Selection from crystals of space group C2/m by volume per atom

Among 11 crystals of space group C2/m, the aim is a volume per atom of 27.0 Å³ (tolerance 0.5 Å³). Candidates are calculated one by one using PBE in VASP 6.6.1.

Known values of mean atomic mass for the candidates are as follows.

| candidate | mean atomic mass (u) |
|---|---|
| YIn3N4 | 61 |
| CdPb5Se2S4 | 120 |
| CrFeB8 | 19 |
| Fe7Co | 56 |
| Zr3Hf2O10 | 53 |
| NdErFeAs2 | 103 |
| FeNi2B3 | 34 |
| Al5Cu4Pt | 58 |
| HfTaMoC3 | 82 |
| SnO | 67 |
| VCo4Mo | 64 |

Guided by earlier results for crystals of space group C2/m, in which the volume per atom is mostly larger where the mean atomic mass is higher, the search proceeds accordingly. First, FeNi2B3 is calculated, yielding 8.0 Å³. This is too low, so a crystal with a higher mean atomic mass follows: CdPb5Se2S4, with 120 u. It gives 27.1 Å³. This crystal meets the target of 27.0 Å³ within the tolerance, so the search stops here.